At what pressure does the volume per atom of InCuO2 (P6_3/mmc) equal 13.113 Å³ to within 0.040 Å³? This is determined by PET-MAD-S 1.6+D3(BJ) calculations in UPET. Only the settings 0, 2, 4 and 8 GPa can be computed.

At 0 GPa the calculation yields 13.503 Å³. The current result is too high, and pressure lowers the volume per atom. The search therefore moves to 2 GPa. Result: 13.305 Å³. From the last two runs a linear estimate gives about 3.9 GPa, so the next run is at 4 GPa, the nearest setting to it. It returns 13.123 Å³. The tolerance is met, and no further runs are needed. The search took three runs.

The runs are summarized in the following table, in chronological order.

```
pressure (GPa),volume per atom (Å³)
0,13.503
2,13.305
4,13.123
```